### Strain along [010] under uniaxial stress as a control on the minimum direct gap of Ta2O5 (Cmmm)

The task was to find the strain along [010] under uniaxial stress that brought the minimum direct gap of Ta2O5 (Cmmm) to 2.75 eV, within 0.01 eV. Calculations were done with PBE in the unnamed plane-wave code. Only the settings -2, -1, 0, +1 and +2 % were accessible to the calculations.

The first run, at 0 %, gave 2.84 eV. As the value was too high and the direction unclear, we made a second run at +2 %. The result was 2.92 eV. A straight line through the last two runs reached the target at about -2.2 %. The nearest available setting was -2 %, which gave 2.75 eV. The value was within the tolerance, which ended the search.